# A crystal with the wanted minimum direct gap among crystals that contain antimony

To find which of 12 crystals that contain antimony reaches a minimum direct gap of 0.44 eV (within 0.04 eV), I calculated candidates one after the other using LDA in VASP 6.6.1. Relaxation of the structures was done earlier, with rVV10.

The table gives the mean atomic mass, known beforehand, for each candidate.

| candidate | structure | mean atomic mass (u) |
|---|---|---|
| GeSb2Te2Se2 | R3m | 104 |
| BiSbAs2O8 | Pm | 51 |
| GeBi3SbTe7 | P3m1 | 143 |
| GeSnSb4Te8 | R-3m | 121 |
| GeSb2Te2S2 | R3m | 91 |
| GeSnSb4S8 | R-3m | 67 |
| Sb2Se3 | Pnma | 96 |
| Ge2Sb2Te5 | P-3m1 | 114 |
| NbPb2SbO6 | Pmm2 | 73 |
| ScBiSb2Te6 | Cm | 126 |
| ScGe2SbTe5 | P3m1 | 106 |
| GeBiSb3S7 | P3m1 | 73 |

The guide here was a trend from earlier results for crystals that contain antimony, in which a higher mean atomic mass mostly comes with a smaller minimum direct gap.

GeSb2Te2S2 came first and gave 0.55 eV. With the result too high, Sb2Se3 came next because of its higher mean atomic mass (96 u). It gave 0.71 eV. For Sb2Se3 the result went the opposite way from what the mean atomic mass suggested, so the mean atomic mass is not the only factor. To bring the value down, I chose ScGe2SbTe5, with a higher mean atomic mass of 106 u, and it gave 0.46 eV. This one fits, and the search ended after three runs.